This entry searches 11 crystals that contain aluminium for one with a formation energy of −2.67 eV/atom, within 0.10 eV/atom. Each candidate is calculated in turn with r2SCAN+rVV10 in the unnamed code.

From earlier calculations, the candidates have the following values of mean nearest-neighbour distance.

```
candidate	mean nearest-neighbour distance (Å)
LaNbAlPbO6 (P4_2/mmc)	2.0867
Al3Rh (P6_3/mmc)	2.4976
AlGaAg2S4 (Aem2)	2.2937
AlN (wurtzite)	1.8858
SrZrAl2O6 (P4/mmm)	1.9749
AlInCu2O4 (P-3m1)	1.8921
Al3Co2Ag (P4/mmm)	2.4955
Sc3AlGa4O12 (P1)	1.8697
Ti2AlMo (Heusler)	2.7371
BaTa2Al2Pb3O12 (I4mm)	2.0906
SrAlGaSe4 (P4/nbm)	2.5227
```

Among crystals that contain aluminium, a larger mean nearest-neighbour distance has mostly gone with a higher formation energy in earlier results. That is a useful guide for picking the next candidate. The search starts with Ti2AlMo, which gives −0.36 eV/atom. Too high. Moving to a smaller mean nearest-neighbour distance, the next choice is LaNbAlPbO6 (2.0867 Å), which yields −2.86 eV/atom. From a straight line through the last two points, the target corresponds to a mean nearest-neighbour distance of roughly 2.1361 Å. Among the remaining crystals, BaTa2Al2Pb3O12 with 2.0906 Å comes closest. It gives −2.70 eV/atom. This crystal is within the tolerance, and the search is complete.